# Determination of the share of Ir replaced by Cu at which Ir (fcc) attains a target lattice parameter a

For Ir (fcc), the share of Ir replaced by Cu giving a lattice parameter a of 3.67 Å, with a tolerance of 0.01 Å, was searched for. The calculations were carried out at the r2SCAN level using GPAW. For this search, computations are limited to the settings 0, 25, 50, 75 and 100 %.

A first calculation was made at 25 %, yielding 3.81 Å.

With the value above the target and only one run available, a second point was required. At 75 %, 3.67 Å was obtained.

This lies within the tolerance, and the search is ended.